### Screening crystals that contain lithium for a target band gap

The target is a band gap of 5.9 eV, within 0.2 eV, among 10 crystals that contain lithium. The band gap is obtained for one candidate at a time from r2SCAN calculations in VASP 6.6.1.

Values of the formation energy, known from earlier calculations, are tabulated below for all candidates.

```
candidate       structure  formation energy (eV/atom)
LiF              wurtzite                      -3.192
LiLaCu2P2           P-3m1                      -0.931
Li8ICl7             Fm-3m                      -1.972
LiBiO3                R-3                      -1.333
Li5PS4Cl2            Amm2                      -1.421
Li2NbVO6            Fm-3m                      -2.491
Li3AlMo2As2O14        P-1                      -2.151
Li6CS               P-6m2                      -0.379
Li2SiTe3             Imm2                      -0.627
LiAlO2             Pna2_1                      -3.027
```

Within crystals that contain lithium, earlier results show a smaller band gap mostly accompanying a higher formation energy, which guides the selection.

For LiBiO3, the first candidate, the calculated band gap is 1.7 eV. The result lies below the target. Moving to a lower formation energy, the next candidate is Li2NbVO6, at -2.491 eV/atom, and it gives 0.9 eV. The value obtained for Li2NbVO6 departs from the target rather than approaching it. This shows that the formation energy is not the only relevant factor, and further candidates are considered. Since the value is too low, a candidate with a lower formation energy follows, namely LiF with -3.192 eV/atom. The calculation gives 8.7 eV. A straight line through the last two results puts the target at a formation energy of about -2.940 eV/atom. Of those left, LiAlO2 comes nearest (-3.027 eV/atom), and it gives 5.9 eV. This crystal is therefore the one sought, and the search ends.